For In2TeS (Ima2), we seek the pressure at which the volume per atom comes to 26.96 Å³ within 0.20 Å³, using r2SCAN calculations in GPAW. Calculations are available only at 0, 1, 2, 3 and 4 GPa, so the answer must be chosen from these settings.

The search begins at 4 GPa with a value of 26.13 Å³.

It is known that pressure lowers the volume per atom. The present value is too low, so the search moves to 3 GPa and obtains 26.83 Å³.

This agrees with the target of 26.96 Å³ within the tolerance, so the search ends after two runs.